This part looks for the biaxial strain in the (001) plane that gives HfTiVN3 (I4mm) an in-plane stress of −2.556 GPa, within 0.500 GPa. All runs use MACE-MPA-0 in MACE. Calculations are only available at the following settings: -1, -0.5, +0.5 and +1 %.

Our first run is at +0.5 % and gives 2.529 GPa. The value so far is too high. Since more stretching needs more tensile stress, the next setting to try is −1 %, which gave −5.755 GPa.

A straight line through the last two runs reaches the target at about −0.42 %. The nearest available setting is −0.5 %, which gives −2.749 GPa. This is close enough to the target of −2.556 GPa, and the search ends after three runs.